**Solution: choosing the biaxial strain in the (0001) plane that gives CuIr (WC type) its wanted density of states near the Fermi level**

Using PBEsol in GPAW, runs at several settings of biaxial strain in the (0001) plane are made until the density of states near the Fermi level of CuIr (WC type) lies within 0.007 states/eV per atom of 1.313 states/eV per atom. At settings other than 0, +0.75, +1.5 and +2.25 %, no runs are possible.

At +0.75 %, the first run gives 1.215 states/eV per atom.

Since the value is too low and a single run gives no direction, a second run follows at +2.25 %, with 1.311 states/eV per atom.

Here the result meets the target of 1.313 states/eV per atom within the tolerance, and the search is finished.